I want the biaxial strain in the (001) plane at which TaC (rock salt) has a product of resistivity and mean free path of 7.033 ×10⁻¹⁶ Ω m², to within 0.010 ×10⁻¹⁶ Ω m². The runs are PBEsol calculations in the unnamed plane-wave code. My calculations are restricted to -1.6, -0.8, 0, +0.8 and +1.6 %, so the answer has to come from those runs.

The first setting I try is +0.8 %. Result: 6.977 ×10⁻¹⁶ Ω m².

This falls short of the target. I do not yet know the direction, so the second run is at -0.8 %. Result: 6.819 ×10⁻¹⁶ Ω m².

The linear estimate from the last two runs is about +1.37 %. Nearest setting available: +1.6 %. Result: 7.033 ×10⁻¹⁶ Ω m².

Close enough to 7.033 ×10⁻¹⁶ Ω m². I stop the search after three runs.